The lattice parameter a of Sr4CaO5 (I4/m) is to be brought to 8.35 Å, within 0.02 Å, by choosing the share of Sr replaced by Ba. The calculations use the unnamed code with r2SCAN. Calculations can be done at 0, 25, 50, 75 and 100 % and at no other setting.

The first value, obtained at 75 %, is 8.42 Å. The result exceeds the target, and a single run gives no direction. A second run at 100 % yields 8.53 Å. By a linear estimate from the last two runs, the target lies at about 59 %. The next run is at 50 %, the nearest available setting, and gives 8.30 Å. Since 50 % and 75 % are neighbours and their results bracket 8.35 Å without either falling within the tolerance, the search stops here. Of the two, 50 % is closer, at 8.30 Å, and a straight line between them meets the target at about 60 %.